Among 13 crystals of space group Cmmm that contain selenium, we look for one with a volume per atom of 21.3 Å³, to within 0.4 Å³. Calculations use PBEsol in VASP 6.6.1, one candidate per run. Here are the candidates with their known mean atomic masses:

```
candidate   mean atomic mass (u)
NaLiTa2Se6                    87
NbCrSe4                       77
Mg5ZnSe6                      55
TaCrSe4                       91
HfSn3Se8                      97
AlSbSe2O2                     56
ZrHfSe4                       98
TeSe3                         91
TiSeO4                        32
In4TeSeO4                     73
Ta2Se5                       108
SnPb3Se4                     132
Na3BiSe4                      74
```

Among crystals of space group Cmmm that contain selenium, a higher mean atomic mass has mostly gone with a larger volume per atom in earlier results, and this guides which candidate we try.

1. First up is TiSeO4, which gives 10.9 Å³.
2. Because the result is too low, NaLiTa2Se6 is calculated next. Its mean atomic mass of 87 u is higher, and it yields 22.8 Å³.
3. The linear estimate from the last two results points to a mean atomic mass near 80 u. The nearest remaining crystal is NbCrSe4 (77 u), which gives 21.4 Å³.

This is the crystal we were looking for, so the search ends here.